The target is a melting point of 1871.04 K for NaF (rock salt), within 30.00 K. To find the pressure that gives it, runs with r2SCAN in VASP 6.6.1 were made. Melting was simulated with a machine-learned potential, and the result corrected to r2SCAN. Only the following settings are available for the runs: 0, 2, 4 and 8 GPa.

The search begins at 0 GPa, which gives 1302.59 K. Because the opening run already used the outermost setting and came out too low, the search could move in one direction only. The next run used 2 GPa, with the result 1514.82 K. From a linear estimate through the last two runs, the target lies at about 5.4 GPa. The closest setting, 4 GPa, gives 1703.98 K. Right direction, not far enough. Going further, to 8 GPa, gives 1873.53 K. That is close enough to 1871.04 K, so the search stops after four runs. About 7.94 GPa would give exactly 1871.04 K, interpolating between the runs.